Target: effective hole mass of 0.560 mₑ, tolerance 0.090 mₑ. Candidates: 11 crystals that contain gallium. Method: r2SCAN+rVV10. Program: VASP. Calculations are made one candidate at a time. Prior to these calculations, all structures were relaxed with PBE.

The minimum direct gap of each candidate, known from earlier calculations, is listed below.

| candidate | structure | minimum direct gap (eV) |
|---|---|---|
| AlGa4As5 | R3m | 0.792 |
| LuAlGa2S6 | R3 | 1.594 |
| Al2GaInSe6 | R3 | 0.627 |
| AlGa3InP5 | R3m | 1.496 |
| AlGa2P2N | Imm2 | 0.673 |
| YAlGa2N4 | Pm | 2.364 |
| Y2GaN3 | P3m1 | 1.194 |
| AlGa3InN5 | R3m | 1.113 |
| YGa2N3 | P-3m1 | 1.842 |
| AlGa3InAs5 | R3m | 0.413 |
| LuAlGa2Se6 | R3 | 0.689 |

In earlier results for crystals that contain gallium, crystals with a larger minimum direct gap mostly also had a larger effective hole mass, and this is used to direct the search.

The search begins with Y2GaN3, which gives 2.304 mₑ.

The value is too high. Al2GaInSe6, with its smaller minimum direct gap of 0.627 eV, is calculated next and yields 0.525 mₑ.

The search is complete: the crystal sought has been identified after two runs.